### Finding the pressure that gives GeTe (R3m) a target density

The task is to find the pressure that gives GeTe (R3m) a density of 6.38 g/cm³, to within 0.20 g/cm³. The runs use PBE in the unnamed code. Calculations are available only at the following settings: 0, 3, 7, 15, 30, 50, 75 and 100 GPa.

We start at 0 GPa and obtain 5.90 g/cm³. So far the result is too low. It is known that pressure raises the density. The search therefore continues with 7 GPa and obtains 6.82 g/cm³. Drawing a straight line through the last two results puts the target near 3.7 GPa. At the nearest setting, 3 GPa, the result is 6.37 g/cm³. That falls within the tolerance, which ends the search. It took three runs in total.

All runs from this section are collected in the following table in the order they were carried out.

| pressure (GPa) | density (g/cm³) |
|---|---|
| 0 | 5.90 |
| 7 | 6.82 |
| 3 | 6.37 |